The task is to find the biaxial strain in the (001) plane at which the maximum zone-centre phonon frequency without LO shift of SrClF (P4/nmm) reaches 300.2 cm⁻¹, within 1.0 cm⁻¹. PBEsol calculations in Quantum ESPRESSO provide the answer. The setup permits calculations at -2.4, -1.2, 0, +1.2 and +2.4 % and at no other settings.

The search begins at 0 %, which gives 309.4 cm⁻¹. The value exceeds the target. A single run gives no direction, so we try +1.2 % next and get 304.7 cm⁻¹. The linear estimate from the last two runs puts the target near +2.3 %. We run the closest setting, +2.4 %, and get 300.4 cm⁻¹. The result lies within the tolerance, which ends the search after three runs.